The task is to find, among 11 crystals of three elements, one with an effective electron mass of 0.08 mₑ ± 0.02 mₑ. Candidates are calculated one after another with PBE+D3(BJ) in Quantum ESPRESSO.

For each candidate, the table lists the band gap obtained in earlier calculations.

| candidate | structure | band gap (eV) |
|---|---|---|
| In8Se5S3 | Cm | 0.46 |
| Cd2I3Cl | R-3m | 1.90 |
| ZnSnSe2 | R3m | 0.49 |
| Al2SbAs | R3m | 0.51 |
| LiH2N | P4_2/ncm | 3.53 |
| Ba3CdF8 | Pm-3m | 4.56 |
| CaCdCl4 | C2/m | 3.76 |
| In2PBr | Pmn2_1 | 0.25 |
| LiPO3 | R3m | 3.18 |
| ZnSn3O4 | P4mm | 0.99 |
| CaPb2I6 | P3m1 | 2.34 |

For crystals of three elements, earlier results suggest that the band gap and the effective electron mass mostly rise together. Candidates with a larger band gap are therefore expected to have a larger effective electron mass.

We start with Cd2I3Cl. Its effective electron mass comes out as 0.45 mₑ.

Since the value is too high, the next crystal should have a smaller band gap. The choice is In8Se5S3, at 0.46 eV, and it yields 0.09 mₑ.

This value satisfies the tolerance, and the search among the crystals stops with this one.